**Setting the mean nearest-neighbour distance of LuYZrTa (Pmm2): a search over biaxial strain in the (001) plane**

LuYZrTa (Pmm2): the biaxial strain in the (001) plane is sought at which the mean nearest-neighbour distance equals 3.08 Å within 0.01 Å. Runs use r2SCAN in VASP 6.6.1. The available settings are limited to -2.25, -1.5, -0.75 and 0 %.

Starting at 0 %, the calculation gives 3.10 Å. Stretching a crystal usually moves its atoms apart. With the value too high, the next run uses -1.5 % and gives 3.06 Å. By a linear estimate the target lies at about -0.75 %. The next run is at the nearest available setting, -0.75 %: 3.08 Å. The run at -0.75 % meets the target of 3.08 Å with 3.08 Å, after three runs.

Runs, in order of execution:

```
strain (%)  mean nearest-neighbour distance (Å)
0                                          3.10
-1.5                                       3.06
-0.75                                      3.08
```